The aim is the pressure that brings the volume per atom of Mg2Si (antifluorite) to 19.2 Å³, within 0.1 Å³. Calculations with PET-OMAD-S in UPET answer this. The accessible settings are limited to 0, 2, 4 and 6 GPa.

Starting at 2 GPa, the result is 20.3 Å³. Because pressure lowers the volume per atom, a value that is too high calls for 6 GPa. This gives 19.2 Å³. This meets the target within tolerance, which ends the search.